### Screening of crystals that contain gold by longitudinal speed of sound

A longitudinal speed of sound of 3.081 km/s, within 0.050 km/s, is the target of this search among 12 crystals that contain gold. For each candidate, the longitudinal speed of sound is obtained from a separate WC calculation in SIESTA 5.4.2. Before the search, the mean atomic mass of each candidate is already available, as shown in the following table.

```
candidate	mean atomic mass (u)
FeAu3 (Cu3Au type)	161.7
CoNiAu2Sn4 (C2/m)	123.3
Al2Au (antifluorite)	83.6
InAu2Sn (P-6m2)	156.9
Ag3Au (Cu3Au type)	130.1
AgAu3 (Cu3Au type)	174.7
BaAu2O2 (I4_1/amd)	112.7
Zn3Au (P-6m2)	98.3
MgAuF3 (cubic perovskite)	55.7
Al2CuAuSe4 (I-4)	78.8
NiAu3 (Cu3Au type)	162.4
CuAu3 (Cu3Au type)	163.6
```

The choice of candidates is guided by earlier results for crystals that contain gold, in which a higher mean atomic mass mostly goes with a lower longitudinal speed of sound. As the first candidate, Al2CuAuSe4 is calculated, and its longitudinal speed of sound comes out as 4.016 km/s. A higher mean atomic mass is sought in the next candidate because the last result lies above the target. This leads to InAu2Sn, with 156.9 u, which gives 3.052 km/s. This crystal is therefore accepted as the one looked for, and the search is concluded.